In this example we have 13 crystals that contain hafnium and want to find one whose shear modulus is 84 GPa, within 5 GPa. The shear modulus is calculated for one candidate at a time, using PET-OMAD-S in UPET.

Earlier calculations have already provided the formation energy for every candidate, as shown in the table below.

| candidate | formation energy (eV/atom) |
|---|---|
| Hf6TaWC8 (I4/mmm) | −0.85 |
| HfTa6C7 (Immm) | −0.75 |
| Hf2W5N7 (C2/m) | −0.57 |
| Zr3HfWC5 (R3m) | −0.77 |
| HfTiGe2 (R-3m) | −0.60 |
| ZrHfCN (I-4m2) | −1.54 |
| HfMo2Si6 (C222) | −0.55 |
| Hf2TiSi6 (C222) | −0.59 |
| Zr3HfCN3 (Pm-3m) | −1.74 |
| Hf2SiC (P4/mmm) | −0.41 |
| Hf3Ti2SiC6 (P31m) | −0.37 |
| YHf2Nb (Pmm2) | 0.21 |
| ZrHfSi4 (P-1) | −0.71 |

We can let earlier results guide the search. Among crystals that contain hafnium, those with a higher formation energy have mostly shown a lower shear modulus.

A first calculation for HfMo2Si6 gives 119 GPa. Since the result is too high, the next candidate should have a higher formation energy. Hf3Ti2SiC6, at −0.37 eV/atom, gives 72 GPa. From a linear estimate based on the last two results, the target lies at a formation energy of about −0.42 eV/atom. Among those left, Hf2SiC is nearest (−0.41 eV/atom) and gives 82 GPa. This crystal therefore meets the target of 84 GPa within the tolerance, and the search stops after three runs.